The task is to pick out, among 11 crystals of space group C2, one with a transverse speed of sound of 3.045 km/s, within 0.100 km/s. Each candidate is calculated in turn with PBE in the unnamed plane-wave code.

For every candidate, the volume per atom is known from previous calculations, as the following table shows.

| candidate | volume per atom (Å³) |
|---|---|
| GeSn3F8 | 19.66 |
| TaNb3N4 | 10.95 |
| ScInSi2O7 | 12.11 |
| Ga6SbAs2P3 | 23.16 |
| Zn2Ge2AsP3 | 21.19 |
| ScAlSi2O7 | 10.73 |
| GeC2O6 | 9.27 |
| Hf3GeO8 | 28.11 |
| Zn2Ge2As3P | 22.67 |
| Ta4As3P | 17.16 |
| Ta3NbP4 | 15.90 |

Among crystals of space group C2, the volume per atom and the transverse speed of sound tend to move in opposite directions in earlier results, so a larger volume per atom points to a lower transverse speed of sound. This helps decide where to look.

First in line is Ta3NbP4, with a calculated transverse speed of sound of 3.496 km/s. Since the value is above the target, the search moves to a crystal with a larger volume per atom, namely Ta4As3P (17.16 Å³), which gives 2.977 km/s. The result sits close enough to the target to settle the matter, and the search ends with this crystal after two runs.